Finding the biaxial strain in the (0001) plane that gives ZrMoN2 (P-6m2) a chosen volume per atom

The question is which biaxial strain in the (0001) plane brings the volume per atom of ZrMoN2 (P-6m2) to 11.233 Å³, within 0.030 Å³. Calculations with PET-MAD-S 1.6 in UPET 0.3.1 answer it. Runs are possible only at -1.5, -0.75, 0, +0.75 and +1.5 %.

The first run, at 0 %, gives 11.111 Å³. The value so far is too low. It is known that stretching a crystal usually gives it more volume. This points to +1.5 %. The run there gave 11.380 Å³. A straight line through the last two results points to roughly +0.68 %. The next run uses +0.75 %, the nearest setting. It yields 11.246 Å³. This matches the target within the tolerance. The search ends here.